Using ABINIT 10.8.3 with PBE, we go through 12 films with (001) faces, one at a time, to find an electron affinity of 0.82 eV within 0.10 eV. The table below lists the band gap for every candidate, taken from earlier calculations.

```json
[
  {"candidate": "KNa2F3(001)", "crystal structure": "–", "film": "8 Å, Na at the surface", "band gap (eV)": 4.7},
  {"candidate": "TlI(001)", "crystal structure": "rock salt", "film": "10.7 Å", "band gap (eV)": 2.4},
  {"candidate": "BaS(001)", "crystal structure": "rock salt", "film": "9.6 Å", "band gap (eV)": 2.2},
  {"candidate": "RbF(001)", "crystal structure": "rock salt", "film": "8.6 Å", "band gap (eV)": 4.8},
  {"candidate": "HfSi2O6(001)", "crystal structure": "–", "film": "8 Å, Hf at the surface", "band gap (eV)": 1.0},
  {"candidate": "Si(001)", "crystal structure": "diamond", "film": "10.9 Å, H-capped", "band gap (eV)": 1.2},
  {"candidate": "YTaO4(001)", "crystal structure": "P2_1/c", "film": "11.3 Å", "band gap (eV)": 3.9},
  {"candidate": "MgS(001)", "crystal structure": "–", "film": "10 Å, Mg at the surface", "band gap (eV)": 2.9},
  {"candidate": "GaN(001)", "crystal structure": "rock salt", "film": "8.5 Å", "band gap (eV)": 0.2},
  {"candidate": "KF(001)", "crystal structure": "rock salt", "film": "8.1 Å", "band gap (eV)": 5.1},
  {"candidate": "TiGe2O6(001)", "crystal structure": "C2", "film": "5.9 Å", "band gap (eV)": 2.8},
  {"candidate": "Cs2CdF4(001)", "crystal structure": "I4/mmm", "film": "22.3 Å", "band gap (eV)": 4.1}
]
```

Among films with (001) faces, a larger band gap has mostly gone with a smaller electron affinity in earlier results, which helps us decide what to try.

The first candidate is Si(001), with an electron affinity of 3.81 eV.

With the result above the target, the next choice is RbF(001), which has a larger band gap of 4.8 eV. Its result is 0.88 eV.

That meets the target of 0.82 eV, and this crystal is the one we were after.